Screening crystals that contain gallium for a target formation energy

This entry searches 15 crystals that contain gallium for a formation energy of -0.2176 eV/atom within 0.0400 eV/atom, calculating one candidate at a time by PBE in Quantum ESPRESSO 7.5. The following table collects the volumes per atom of the candidates, taken from earlier calculations.

```
candidate    structure  volume per atom (Å³)
GaInN2            P3m1                13.839
ScGa2InN4          R3m                11.013
MnGa            P4/mmm                13.434
Al4GaN5            R3m                10.902
Ga2In5As3P4        R3m                26.138
V4Ga2PN          P-3m1                13.284
GaSb3Te5Se          Pm                32.158
Al2GaSbAs2       I-4m2                25.715
Ga3InSb4          Amm2                31.517
Ti2Ga         P6_3/mmc                16.185
AlGaSbN           Pmm2                18.941
Ga2SbAs         Pmc2_1                26.677
LiGaO2          Pna2_1                11.143
Ga3InN4          P-43m                12.737
Ga4InAs5           R3m                24.903
```

Earlier results for crystals that contain gallium show that those with a larger volume per atom mostly have a higher formation energy, and I use this to guide the choice. A first calculation, for LiGaO2, gives a formation energy of -2.0191 eV/atom. Since the result lies below the target, I choose a candidate with a larger volume per atom. It is GaSb3Te5Se (32.158 Å³), and the result is -0.1642 eV/atom. Drawing a straight line through the two latest results, I expect the target at a volume per atom of roughly 31.553 Å³. Among those left, Ga3InSb4, at 31.517 Å³, is nearest, and I obtain -0.1371 eV/atom. With Ga3InSb4 the value moved the wrong way, which shows that volume per atom is not the only factor. I carry on. To bring the value down I take Ga2SbAs, whose volume per atom of 26.677 Å³ is smaller. It yields -0.2227 eV/atom. This crystal fits -0.2176 eV/atom, and it ends the search after four runs.